### Searching crystals that contain calcium for a chosen maximum zone-centre phonon frequency without LO shift

Which of 10 crystals that contain calcium has a maximum zone-centre phonon frequency without LO shift of 428.34 cm⁻¹, within 10.00 cm⁻¹? To find out, the maximum zone-centre phonon frequency without LO shift is calculated with PET-OMAD-S in UPET, one candidate at a time.

Earlier calculations supply one number per candidate, the volume per atom:

| candidate | volume per atom (Å³) |
|---|---|
| Ca2NCl (R-3m) | 18.42 |
| CaSi2 (P4_332) | 21.07 |
| CaZnO2 (P-4m2) | 12.93 |
| CaAgAs (P-62m) | 20.63 |
| CaS (rock salt) | 22.34 |
| SrCaAsI (Pmm2) | 43.18 |
| CaAuP (half-Heusler) | 21.38 |
| CaGe (Cmcm) | 23.98 |
| CaMg2N2 (P-3m1) | 13.04 |
| CaPd5 (P6/mmm) | 17.50 |

Earlier results for crystals that contain calcium show that those with a larger volume per atom mostly have a lower maximum zone-centre phonon frequency without LO shift. This guides the choice of the next candidate.

First up is CaGe, which gives 218.11 cm⁻¹.

The value is below the target, so the next choice is CaZnO2, with a smaller volume per atom of 12.93 Å³, and it gives 478.79 cm⁻¹.

The last two results, taken along a straight line, suggest a volume per atom of about 15.07 Å³. Among the remaining candidates, CaMg2N2 with 13.04 Å³ lies closest. Its result is 502.45 cm⁻¹.

Contrary to the rule of thumb, CaMg2N2 lands further from the target, a sign that volume per atom alone does not decide the outcome. We go on. Since the result is too high, the search turns to Ca2NCl, whose volume per atom is larger at 18.42 Å³. Its result is 424.86 cm⁻¹.

This crystal meets the target, and the search stops here.